The aim is to find the share of Al replaced by In at which the density of ScAl3 (Cu3Au type) reaches 6.9 g/cm³ within 0.2 g/cm³. Each run uses PET-OMAD-S in UPET 0.3.1. Only the settings 0, 33.3, 66.7, 83.3 and 100 % are available for calculation.

Starting at 0 %, the result is 3.1 g/cm³.

A value that is too low at the end of the range leaves only one direction open. This was the case for the first run. The next run used 33.3 %. The calculation gave 4.8 g/cm³.

A straight line through the last two runs reaches the target at about 74 %. The nearest available setting is 66.7 %, which gives 6.2 g/cm³.

From a straight line through the last two results, the target lies at about 83 %. The next run is at 83.3 % and gives 6.8 g/cm³.

This is within the tolerance. The search is complete.

The table below summarizes the runs described above in their original sequence.

```
share replaced (%),density (g/cm³)
0,3.1
33.3,4.8
66.7,6.2
83.3,6.8
```